At which thickness of a film with (110) faces does the minimum direct gap of MgO (rock salt) come to 1.228 eV, within 0.040 eV? I answered this with PBE calculations in Quantum ESPRESSO 7.5. Runs can be done at 4.5, 9, 13.5 and 18 Å and at no other setting.

The search began at 18 Å, with a result of 2.137 eV. The first run, made at the limit of the available settings, produced a value that was too high. All remaining candidates therefore lay on one side of it, and of these I took 9 Å, which gave 2.033 eV. Since the last step helped but fell short, I moved on to 4.5 Å, which gave 1.251 eV. Since this lies within the tolerance, no further runs were needed. The search took three runs in total.